### Finding the biaxial strain in the (001) plane that gives HfNiGe2 (Pmc2_1) a chosen density

At which biaxial strain in the (001) plane does the density of HfNiGe2 (Pmc2_1) reach 9.581 g/cm³, within 0.007 g/cm³? We answer this with PBE calculations in GPAW 26.7.0. The calculations cover only the settings 0, +0.5, +1 and +1.5 %.

At +1.5 %, the starting point, the calculation yields 9.447 g/cm³. So far the value is too low. Given that stretching a crystal usually lowers its density, the search turns to +1 %, where the calculation yields 9.492 g/cm³. A straight line through the last two runs reaches the target at about +0.01 %. The nearest available setting is 0 %, and it gives 9.585 g/cm³. Here the result reaches the target of 9.581 g/cm³ within the tolerance, and the search ends.